Goal: a mean nearest-neighbour distance of 2.152 Å for Ba2TiSnO6 (P4/mmm), within 0.002 Å, by tuning the biaxial strain in the (100) plane. Calculations: PBE in the unnamed code. Runs are possible at -2.4, -1.6, -0.8 and 0 % and at no other setting.

I started at -0.8 % and got 2.174 Å.

The current value is too high, and stretching a crystal usually moves its atoms apart. That points me to -1.6 %, which came out at 2.163 Å.

By a straight line through the last two results, the target lies at about -2.40 %. I ran the nearest setting, -2.4 %, and got 2.152 Å.

Good enough: the result is within tolerance, and I made three runs in total.